I looked for a crystal among 13 crystals of space group R32 that contain oxygen with a band gap of 5.045 eV, within 0.100 eV, calculating the band gap for one candidate at a time with HSE06@PBE in GPAW 26.7.0. All calculations used structures that had previously been relaxed with PBE. The mean atomic mass of each candidate is already known and is listed in the following table.

| candidate | mean atomic mass (u) |
|---|---|
| BaHfAl2O6 | 46.58 |
| YAlO3 | 32.78 |
| MgSnO3 | 38.20 |
| RbLiNb2O6 | 37.42 |
| Al3GaO6 | 24.67 |
| SnO2 | 50.24 |
| GeO2 | 34.88 |
| RbBe2BO3F2 | 22.26 |
| ZnGeO3 | 37.20 |
| LaYAl2O6 | 37.78 |
| BaZrAl2O6 | 37.85 |
| MgSiO3 | 20.08 |
| MgGeO3 | 28.99 |

Among crystals of space group R32 that contain oxygen, a higher mean atomic mass has mostly gone with a smaller band gap in earlier results, and I chose candidates accordingly. Starting with RbBe2BO3F2, I obtain 7.663 eV. Since the result exceeds the target, the next candidate has a higher mean atomic mass. I took MgSnO3 (38.20 u) and obtained 3.775 eV. The last two results, joined by a straight line, point to a mean atomic mass of about 32.99 u. Among those left, YAlO3 is closest, at 32.78 u. It yields 5.905 eV. From a linear estimate based on the last two results, the target corresponds to a mean atomic mass near 34.97 u. The closest remaining candidate is GeO2, with 34.88 u. Its result is 5.007 eV. The search therefore ends here, with this crystal as the one sought.